Search over 8 crystals that contain tungsten for a density of 9.7 g/cm³, within 0.3 g/cm³. Method: PBE. Program: VASP 6.6.1. One candidate per run. The mean atomic mass of each candidate is already known:

| candidate | structure | mean atomic mass (u) |
|---|---|---|
| Li2W | P4/nmm | 66 |
| Sr2W | Pnnm | 120 |
| ScW3 | Cu3Au type | 149 |
| Al6W | Fmm2 | 49 |
| HfW | zinc blende | 181 |
| W2Ge3 | P4mm | 117 |
| W3MoB | Pm-3m | 132 |
| AuW2N3 | R-3m | 101 |

Among crystals that contain tungsten, those with a higher mean atomic mass mostly have a higher density. The search uses this.

1. First candidate: HfW, with 10.4 g/cm³.
2. Too high, so the search moves to a lower mean atomic mass. ScW3 has 149 u and gives 14.3 g/cm³.
3. ScW3 goes against the rule of thumb. Its result is further from the target. The mean atomic mass alone does not decide. The search continues. To bring the value down, I pick AuW2N3, with a lower mean atomic mass (101 u), and get 9.6 g/cm³.

That matches 9.7 g/cm³. Search done after three runs.